The search covers 13 films that contain silicon, with a surface energy of 0.97 J/m², within 0.07 J/m², as the aim. One candidate at a time is calculated with PBE in GPAW.

The mean nearest-neighbour distance of each candidate, known from earlier calculations, is listed below.

<table>
<tr><th>candidate</th><th>crystal structure</th><th>film</th><th>mean nearest-neighbour distance (Å)</th></tr>
<tr><td>SiO2(100)</td><td>rutile</td><td>8.5 Å</td><td>1.75</td></tr>
<tr><td>W3Si5Ge(010)</td><td>Imm2</td><td>4.9 Å</td><td>2.49</td></tr>
<tr><td>Si2C(100)</td><td>Imm2</td><td>9.7 Å</td><td>1.95</td></tr>
<tr><td>HfTiSiC(010)</td><td>Pmc2_1</td><td>9.6 Å</td><td>2.25</td></tr>
<tr><td>HfTiSi2Ge2(110)</td><td>F222</td><td>8.7 Å</td><td>2.59</td></tr>
<tr><td>VCoSi(100)</td><td>Pnma</td><td>11.9 Å</td><td>2.34</td></tr>
<tr><td>HfCo2Si2(100)</td><td>I4/mmm</td><td>3.7 Å</td><td>2.33</td></tr>
<tr><td>TiIrSi2(010)</td><td>Pmc2_1</td><td>14.0 Å</td><td>2.41</td></tr>
<tr><td>Si2Ge2SnC(100)</td><td>Imm2</td><td>3.8 Å</td><td>2.06</td></tr>
<tr><td>PdPtSi2(010)</td><td>P2_1/m</td><td>5.3 Å</td><td>2.41</td></tr>
<tr><td>Si3GeC4(010)</td><td>Cm</td><td>5.7 Å</td><td>1.72</td></tr>
<tr><td>Si3GeC2(100)</td><td>Imm2</td><td>9.7 Å</td><td>1.96</td></tr>
<tr><td>TaSiC2(11-20)</td><td>P3m1</td><td>9.7 Å</td><td>1.92</td></tr>
</table>

The choice is guided by earlier results for films that contain silicon, in which the surface energy is mostly higher where the mean nearest-neighbour distance is larger. Starting with PdPtSi2(010), the result is 1.34 J/m². Too high. Moving to a smaller mean nearest-neighbour distance, the next candidate is HfTiSiC(010) (2.25 Å), which gives 1.90 J/m². For HfTiSiC(010), the result departs from the target despite the rule of thumb. The mean nearest-neighbour distance is evidently not the only factor, and the search proceeds. Since the result is too high, Si2C(100) is taken next, with its smaller mean nearest-neighbour distance of 1.95 Å. It gives 1.47 J/m². Since the result lies above the target, the next candidate should have a smaller mean nearest-neighbour distance. The choice is SiO2(100) (1.75 Å), giving 0.96 J/m². The result meets the target of 0.97 J/m² within the tolerance, so this is the crystal sought.